For Ti2ZnCdO6 (R3), the biaxial strain in the (0001) plane is varied until the in-plane stress comes to 1.81 GPa, within 0.40 GPa. The calculations use PBEsol in GPAW. No settings other than -1, -0.5, +0.5 and +1 % can be run.

The search begins at +1 %, which gives 3.70 GPa. The search moves to -0.5 %, because the value is too high and more stretching needs more tensile stress. At -0.5 % the result is -1.90 GPa.

A straight line through the last two runs reaches the target at about +0.49 %. The nearest available setting is +0.5 %, which gives 1.87 GPa. This is within the tolerance, and the search ends after three runs.